Here the search runs over 12 crystals that contain lithium. The aim is a band gap of 5.060 eV, within 0.200 eV, and each candidate is calculated separately with PW91 in SIESTA.

Previous calculations provide the volume per atom for all candidates. They are shown in the table that follows.

| candidate | volume per atom (Å³) |
|---|---|
| Sr3LiTaO6 (R-3c) | 14.4 |
| LiLa3Ag4 (Im-3m) | 25.4 |
| Li3P (Fm-3m) | 13.5 |
| LiHg (CsCl type) | 17.3 |
| Li5Zn2 (R-3m) | 15.7 |
| Li2SiO3 (Cmc2_1) | 10.2 |
| LiLuO2 (I4_1/amd) | 12.2 |
| Li18Si7Ge (P3m1) | 15.3 |
| LiCr4AsO8 (I-4m2) | 10.9 |
| Li4H3ClO3 (P2_1/m) | 11.5 |
| Li4H3BrO3 (P2_1/m) | 12.5 |
| LiScNb2O6 (P4/mmm) | 12.6 |

Within crystals that contain lithium, earlier results show a larger volume per atom mostly paired with a smaller band gap, and this is what guides the choice here.

For LiHg, the first candidate, the calculation gives a band gap of 0.000 eV.

This is too low, so the next candidate should have a smaller volume per atom: Li2SiO3, with a volume per atom of 10.2 Å³. It gives 5.042 eV.

Since the result is within the tolerance, the search has found its crystal.